## A search among crystals of space group P2_1/m for a given formation energy

It is asked which of 8 crystals of space group P2_1/m has a formation energy of -0.367 eV/atom, within 0.030 eV/atom. The formation energy is calculated with r2SCAN+rVV10 in VASP for one candidate at a time. From earlier calculations, the volume per atom is known for each of the candidates. The table below gives these values.

| candidate | volume per atom (Å³) |
|---|---|
| WMoTe3Se | 24.7 |
| W2Se3S | 20.1 |
| Ge4TeSe3 | 24.9 |
| Mo2SeS3 | 18.8 |
| Ge2TeSe | 26.1 |
| CrCoS2Br2 | 20.9 |
| GeSnSeS | 24.3 |
| Sn2TeSe | 29.8 |

Earlier results for crystals of space group P2_1/m show that those with a larger volume per atom mostly have a higher formation energy. This is used to guide the choice of candidates. A value of -0.152 eV/atom results for Ge4TeSe3, the first candidate. This result is too high, so a crystal with a smaller volume per atom is taken next: CrCoS2Br2, with a volume per atom of 20.9 Å³. It gives -0.892 eV/atom. A straight line through the last two results places the target at a volume per atom of about 23.7 Å³. Of the candidates left, GeSnSeS comes nearest, with 24.3 Å³, and it gives -0.382 eV/atom. The result lies within the tolerance of the target, so this is the crystal that was looked for, and the search is concluded after three runs.